## Which of the crystals that contain carbon has the wanted Fermi velocity

Out of 9 crystals that contain carbon, we want the one with a Fermi velocity of 8.89 ×10⁵ m/s, within 0.10 ×10⁵ m/s. Calculations use PBEsol in Quantum ESPRESSO and treat one candidate at a time. The mean nearest-neighbour distance of every candidate is already known from previous calculations. The values are collected here:

| candidate | structure | mean nearest-neighbour distance (Å) |
|---|---|---|
| ZrTaCN | P4/mmm | 2.240 |
| TaSiC2 | P3m1 | 1.954 |
| CrC | WC type | 2.018 |
| TaVCN | P4/mmm | 2.116 |
| WMoCO | P3m1 | 2.001 |
| V2CN | P-6m2 | 1.958 |
| HfTiC2 | Cmmm | 2.174 |
| NbWCN | P3m1 | 2.195 |
| LaBC | I4mm | 1.805 |

For crystals that contain carbon, earlier results suggest a simple rule: a larger mean nearest-neighbour distance usually means a higher Fermi velocity. We let this rule steer the search.

1. Starting with LaBC, we find a Fermi velocity of 3.12 ×10⁵ m/s.
2. The result is below target, so ZrTaCN, with a larger mean nearest-neighbour distance of 2.240 Å, is next. It gives 8.92 ×10⁵ m/s.

That makes it the crystal we set out to find.